Searching crystals that contain mercury for a target maximum zone-centre phonon frequency without LO shift

We are looking among 13 crystals that contain mercury for one with a maximum zone-centre phonon frequency without LO shift of 1454.0 cm⁻¹, give or take 10.0 cm⁻¹. Candidates are calculated one by one with PBEsol in the unnamed code. From earlier calculations, the candidates have the following values of mean nearest-neighbour distance:

```
candidate	mean nearest-neighbour distance (Å)
HgPb2SeS2 (P-3m1)	2.872
Cd3Hg2Te5 (R3m)	2.812
Ga2HgSe2 (C2/m)	2.700
Na4HgP2 (R-3m)	2.681
Hg3TeSeS (P3m1)	2.643
Cd5HgTe6 (P3m1)	2.811
Hg6Te3SeS2 (P31m)	2.631
HgP4 (P2_1/c)	2.246
MgHgH3F (Amm2)	1.896
Cd2HgTe3 (Imm2)	2.811
ZnCdHgSe3 (P3m1)	2.542
TlHgTe (Pnma)	3.121
Zn2Hg2TeSe2S (P3m1)	2.490
```

Within crystals that contain mercury, the maximum zone-centre phonon frequency without LO shift is mostly lower when the mean nearest-neighbour distance is larger, based on earlier results. We lean on that here. We start with ZnCdHgSe3. Its maximum zone-centre phonon frequency without LO shift is 213.8 cm⁻¹. That is too low, so we move to a crystal with a smaller mean nearest-neighbour distance: MgHgH3F, at 1.896 Å. It gives 1458.3 cm⁻¹. The search is done, since this crystal is the match. Total: two runs.